This section finds the pressure giving AlInAsP (Pmm2) a density of 4.171 g/cm³, within 0.005 g/cm³, using PBE calculations in VASP 6.6.1. The permitted settings are 0, 0.5, 1 and 1.5 GPa. No other values can be requested.

Starting value: 4.140 g/cm³ at 0 GPa.

Value so far: too low. Physically, pressure raises the density. The search therefore moves to 1 GPa, with the result 4.204 g/cm³.

A straight line through the last two runs reaches the target at about 0.48 GPa. The nearest available setting is 0.5 GPa, which gives 4.172 g/cm³.

This value meets the target within the tolerance, and the search is finished after three runs.

The runs described above are listed below in the order in which they were made.

| pressure (GPa) | density (g/cm³) |
|---|---|
| 0 | 4.140 |
| 1 | 4.204 |
| 0.5 | 4.172 |